At which pressure does the maximum atomic spin moment of Nb2Co7 (C2/m) come to 0.81 μB, within 0.01 μB? The following runs with PBEsol in SIESTA settle this. Runs are limited to 0, 5, 10 and 15 GPa, and no other setting can be chosen.

The first run, at 0 GPa, gives 0.89 μB.
With the first result too high and the first setting already at the edge of the range, there is only one direction left to search. Running 10 GPa next gives 0.72 μB.
From a straight line through the last two points, the target should lie near 4.7 GPa. The nearest setting we can use is 5 GPa, and it gives 0.81 μB.
With that, the target is reached within the tolerance and the workflow stops.